Using RPBE in the unnamed code, I searched for the volume per atom at which Sc (Pm-3m) has a pressure of 1.2 GPa, within 0.4 GPa. My runs can be set up at 24.289, 26.497, 27.602, 28.706, 29.81 and 30.914 Å³ and nowhere else.

I started at 30.914 Å³, which gives -3.1 GPa. So far the value is too low. Since a smaller volume means a higher pressure, I moved to 28.706 Å³, which gives -1.2 GPa. Taking the last two runs and joining them by a straight line gives about 25.9 Å³ for the target. Running 26.497 Å³, the closest available, gives 1.4 GPa. That result lies close enough to the target of 1.2 GPa, and the search stops after three runs.

The table below lists all runs described above, in the order in which I made them.

| volume per atom (Å³) | pressure (GPa) |
|---|---|
| 30.914 | -3.1 |
| 28.706 | -1.2 |
| 26.497 | 1.4 |